# Crystals of three elements selected by their effective hole mass

We ask which of 15 crystals of three elements has an effective hole mass of 1.38 mₑ, within 0.06 mₑ. The effective hole mass is calculated with PBEsol+D3(BJ) in GPAW 26.7.0, one candidate at a time. Before these calculations, the crystal structures had been relaxed with PBEsol. For each candidate, the table below lists the minimum direct gap obtained in earlier calculations.

```
candidate,structure,minimum direct gap (eV)
KClO3,P2_1/m,5.4
Ge2N2O,Imm2,3.1
Cd4SeS3,P-43m,0.9
AlBiO3,R3m,2.8
Na4HgP2,R-3m,1.1
Al2InSb3,P3m1,0.7
Zn3SeS2,I-4m2,1.7
MgCd2Se3,Imm2,1.1
GaAlN2,Cm,3.0
Ca2PI,R-3m,1.8
SrZn2P2,P-3m1,0.9
In2Ge2O7,Fd-3m,1.4
KInSe2,R-3m,1.3
ZnSiAs2,I-42d,1.0
Al3SbAs2,P3m1,0.7
```

The choice of candidates is guided by earlier results for crystals of three elements, in which a larger minimum direct gap usually came with a larger effective hole mass.

The search starts with KInSe2, whose effective hole mass is found to be 0.53 mₑ.

As the value is too low, the next candidate should have a larger minimum direct gap. For Ca2PI, with 1.8 eV, the calculation gives 0.64 mₑ.

A straight line through the last two results puts the target at a minimum direct gap of about 5.2 eV. Among the remaining candidates, KClO3 comes nearest, at 5.4 eV, and it gives 5.95 mₑ.

A linear estimate from the last two results suggests a minimum direct gap near 2.3 eV. The closest remaining candidate is AlBiO3, with 2.8 eV, which yields 1.38 mₑ.

With 1.38 mₑ, AlBiO3 meets the target of 1.38 mₑ, and the search ends after four runs.